Pressure and the band gap of LiF (rock salt)

In this example, runs with r2SCAN in Quantum ESPRESSO 7.5 are made at different settings of pressure until the band gap of LiF (rock salt) lies within 0.10 eV of 11.56 eV. Runs can be carried out at 0, 5, 10 and 20 GPa, and at no other setting.

Starting at 0 GPa, the calculation gives 10.46 eV. Since the first run sat at the end of the available range and fell short of the target, the remaining candidates all lie on one side. 5 GPa is taken next and yields 11.01 eV. The last two results, joined by a straight line, meet the target at about 10.0 GPa. At 10 GPa, the available setting closest to this, the result is 11.51 eV. This is within the tolerance, so the search ends.